Calculations with HSE06@PBE in GPAW 26.7.0 are used to find the thickness of a film with (110) faces at which the electron affinity of MgSiN2 (I-42d) matches 2.66 eV, with a tolerance of 0.02 eV. Structural relaxation had been carried out beforehand with PBEsol, and the resulting structures were used without further change. Runs were possible at 4.9, 6.5, 8.1 and 9.8 Å only, and the discussion below is confined to these settings.

At 9.8 Å, the initial calculation yields a value of 2.32 eV.

An extreme setting was chosen for the first run, and the result falls short of the target. Consequently the search is confined to one side of the range. The next run, at 8.1 Å, returns 2.41 eV.

The last step moved the value in the right direction but not far enough. The next calculation is therefore made further on, at 4.9 Å, and gives 2.66 eV.

The deviation from the target is within the tolerance. The search is accordingly complete after three runs.